At what pressure does the volume per atom of Zr3NbO8 (I4/mmm) equal 10.752 Å³ to within 0.010 Å³? This is determined by r2SCAN calculations in the unnamed code. Only the settings 0, 1.5, 3, 4.5 and 6 GPa can be computed.

Run 1: at 0 GPa, result 10.810 Å³. The current result is too high, and pressure lowers the volume per atom. The search therefore moves to 1.5 GPa. Result: 10.750 Å³. The result lies within the tolerance, so the search ends here. An interpolation between the runs puts the setting that gives exactly 10.752 Å³ near 1.45 GPa.